We calculate the Debye temperature of 10 crystals of space group P3m1 with SevenNet-l3i5 in SevenNet, one candidate at a time, until one comes within 10.0 K of 258.4 K.

The table below lists the volume per atom of each candidate, taken from earlier calculations.

| candidate | volume per atom (Å³) |
|---|---|
| Zn3TeSeS | 24.450 |
| CdHgTeS | 31.471 |
| Zn2SeS | 21.980 |
| NbWC | 13.656 |
| Hg4SeS3 | 28.035 |
| In3AsPN | 23.641 |
| MnZnSO | 17.029 |
| CrMoC | 11.424 |
| CrWCN | 9.516 |
| NbCrC | 12.286 |

For crystals of space group P3m1, earlier calculations suggest that as volume per atom rises, Debye temperature tends to fall. The choice of the next candidate follows this trend. For Zn2SeS, the first candidate, we get 276.4 K. The result is above the target. Next is In3AsPN, whose volume per atom is larger at 23.641 Å³, and it comes out at 256.4 K. That matches 258.4 K within the tolerance, so this crystal is the one, found after two runs.